Calculations with PBEsol (unnamed code) are used to find the isotropic strain that brings the pressure of MoP (P-6m2) to −29.2 GPa, within 2.0 GPa. Calculations are available only at the following settings: -2.21, -2.19, -0.37, +0.94, +1, +1.02, +3.43 and +5.96 %.

At −0.37 %, the initial calculation yields 2.8 GPa.

The current value is too high. Since compressing the lattice raises the pressure, the next run uses +0.94 % and gives −6.4 GPa.

From a straight line through the last two runs, the target lies at about +4.187 %. The run at +3.43 %, the closest available setting, gives −19.5 GPa.

A linear fit to the two most recent results places the target near +5.274 %. At +5.96 %, the nearest setting available, the result is −28.5 GPa.

This agrees with the target within the tolerance. The search ends after four runs.